**Searching films with (11-20) faces that contain phosphorus for a chosen electron affinity**

The task is to find, among 10 films with (11-20) faces that contain phosphorus, one with an electron affinity of 3.74 eV, give or take 0.05 eV. Each candidate is calculated in turn with PBE in SIESTA. The crystal structures were relaxed beforehand with PBEsol.

The band gap of every candidate is known from previous calculations. Here they are.

```
candidate	crystal structure	film	band gap (eV)
AlGa2Sb2P(11-20)	P3m1	4.2 Å	1.52
ScP(11-20)	P6_3/mmc	3.7 Å	0.99
AlGa3AsP3(11-20)	R3m	9.7 Å	0.87
Al2GaAsP2(11-20)	P3m1	5.9 Å	0.36
AlGaAsP(11-20)	–	8 Å, P at the surface	1.19
Al2In3P5(11-20)	R3m	4.0 Å	2.01
YZnPO(11-20)	R-3m	5.8 Å	1.26
AlGaSbP(11-20)	R3m	6.1 Å	0.00
In3SbAsP(11-20)	P3m1	6.5 Å	0.44
B2PN(11-20)	R3m	7.2 Å	0.17
```

Among films with (11-20) faces that contain phosphorus, a larger band gap usually goes with a smaller electron affinity. The search uses this as a guide. Starting with YZnPO(11-20), we get 2.78 eV. That is too low, so the next candidate should have a smaller band gap. The choice is Al2GaAsP2(11-20), whose band gap is 0.36 eV. It gives 4.94 eV. By a linear estimate, the target sits at a band gap of about 0.86 eV. The best match left is AlGa3AsP3(11-20), whose band gap is 0.87 eV. The calculation gives 4.33 eV. That is too high, so the next candidate should have a larger band gap. The choice is AlGaAsP(11-20), whose band gap is 1.19 eV. It gives 4.10 eV. The search ends here without a match. Judging by the results so far and the rule that guided the search, the wanted crystal should have a band gap between 1.19 eV and 1.26 eV. None of the untried candidates falls in that range. The closest result came from AlGaAsP(11-20), with 4.10 eV.